## On the dependence of the band gap of SnO (Pnma) on number of layers

For SnO (Pnma), we seek the number of layers that brings the band gap to 2.1 eV, allowing a deviation of 0.1 eV. The values come from unnamed-code calculations with rVV10. Calculations are available at 1, 2, 3 and 4 layers and at no other settings.

The search opens with a run at 4 layers, which gives 1.7 eV. The first run was placed at one end of the range of settings, and its result came out too low. Only settings on one side are left to try, so the search moves to 2 layers, which gives 2.1 eV. Here the result agrees with the target of 2.1 eV to within the tolerance, and the search closes after two runs.